**Reaching a target band gap in WMoSe4 (Pmmn) by adjusting the strain along [010] under uniaxial stress**

This section asks what strain along [010] under uniaxial stress brings the band gap of WMoSe4 (Pmmn) to 1.209 eV. A tolerance of 0.006 eV applies, and the calculations use HSE06+D3(BJ)-ATM in the unnamed code. Before these calculations, all structures had been relaxed with PBE+D3(BJ). No settings other than -1, -0.5, 0, +0.5 and +1 % can be run.

The first setting tried is +0.5 %. It gives 1.301 eV. This value is too high. One run does not show which way to move, so a second run is made at 0 %. It gives 1.271 eV. A linear estimate from the last two results points to about -1.03 %. The closest setting that can be used is -1 %. It yields 1.212 eV. This meets the target of 1.209 eV within the tolerance. Three runs were needed in total.